# The minimum direct gap of crystals that contain caesium and the search for a target value

We search 12 crystals that contain caesium for a minimum direct gap of 7.622 eV, within 0.200 eV, and calculate the minimum direct gap for one candidate at a time with HSE06@PBE in GPAW. For the geometry, we rely on a prior relaxation with PBE.

For every candidate, the mean atomic mass is already known. The table shows these values.

```
candidate            structure  mean atomic mass (u)
Cs3La3Si2Br4                Cc                    99
CsCl                 rock salt                    84
Cs3Rb2Cl5               P4/mmm                    75
Cs5LiS6                   Amm2                    72
Cs2SnF6                  P-3m1                    55
Cs6IBrO2                P4/mmm                   104
CsP4F13                    I-4                    28
CsCaI2Cl                P4/mmm                    92
Cs2YAgF6                 Fm-3m                    58
CsKPtBr3Cl3                R3m                    79
CsAuI3                  I4/mmm                   142
CsSnBr3       cubic perovskite                    98
```

The choice follows a trend from earlier results. In crystals that contain caesium, the minimum direct gap is mostly smaller when the mean atomic mass is higher.

The search opens with Cs3Rb2Cl5, which gives 6.195 eV. Since the last value is too low, the next candidate is Cs2SnF6, with a lower mean atomic mass of 55 u. We obtain 7.595 eV. This matches 7.622 eV within the tolerance, so the search ends here after two runs.